### MgB2 (P6/mmm): pressure required for a given lattice parameter c

At which pressure does the lattice parameter c of MgB2 (P6/mmm) come to 3.48 Å, within 0.01 Å? This is determined by calculations with PBE in CP2K 2026.2. The available settings are limited to 0, 3, 6 and 9 GPa, and no runs are possible in between.

At 0 GPa, the first calculation yields 3.54 Å. Status: the value is too high. It is known that pressure usually shortens the lattice parameters. Setting 6 GPa lies on the side this indicates, and its result is 3.48 Å. This agrees with the target within tolerance, which ends the search.